## Finding the right volume per atom among crystals that contain zirconium

The task is to find, among 9 crystals that contain zirconium, one with a volume per atom of 11.69 Å³, give or take 0.30 Å³. Candidates are calculated one by one with r2SCAN in VASP 6.6.1. What we do know beforehand is the mean atomic mass of every candidate, as follows.

| candidate | structure | mean atomic mass (u) |
|---|---|---|
| Zr2HfTiN4 | P2/m | 58.10 |
| ZrGe3O8 | Cmmm | 36.43 |
| ZrTaC2 | R-3m | 74.05 |
| Zr2TiMoSi4 | Pm | 54.83 |
| ZrTiSe4 | Imma | 75.83 |
| ZrHf2TiC2N2 | P3m1 | 68.51 |
| ZrAl2PbO6 | P4/mmm | 44.84 |
| ZrTa2C3 | P2_1/m | 81.53 |
| ZrIr | CsCl type | 141.72 |

Earlier results for crystals that contain zirconium show that those with a higher mean atomic mass mostly have a larger volume per atom as well, which helps to guide the choice.

The first candidate is Zr2HfTiN4, with a volume per atom of 11.34 Å³. The result falls short, pointing to a crystal with a higher mean atomic mass. We take ZrHf2TiC2N2, at 68.51 u, and obtain 11.64 Å³. This crystal is the one the search set out to find.